The question here is at which biaxial strain in the (0001) plane the density of AlGa3O6 (R3) reaches 5.59 g/cm³, within 0.02 g/cm³. I answered it with PBE calculations in the unnamed code. The calculations can only be done at -2, -1, 0, +1 and +2 %.

A first run is made at 0 %. It gives 5.67 g/cm³. So far the result is too high. Since stretching a crystal usually lowers its density, the next setting should be +1 %. The run with +1 % gives 5.60 g/cm³. This result is within the tolerance of the target. The search ends here.